Reaching a chosen density in ZnSnS2 (R3m) by adjusting biaxial strain in the (0001) plane

Our aim is to tune the biaxial strain in the (0001) plane until the density of ZnSnS2 (R3m) equals 4.05 g/cm³ within 0.01 g/cm³, with every step computed using rev-vdW-DF2 in Quantum ESPRESSO. Runs can be made at -2.4, -1.2, 0, +1.2 and +2.4 %, but not at values in between or beyond these.

The first run, at 0 %, gives 4.18 g/cm³. The result up to this point is too high. It is known that stretching a crystal usually lowers its density, so the setting has to be shifted accordingly, and with +2.4 % the calculation gives 4.04 g/cm³. That is within the tolerance around the target of 4.05 g/cm³, which brings the search to an end.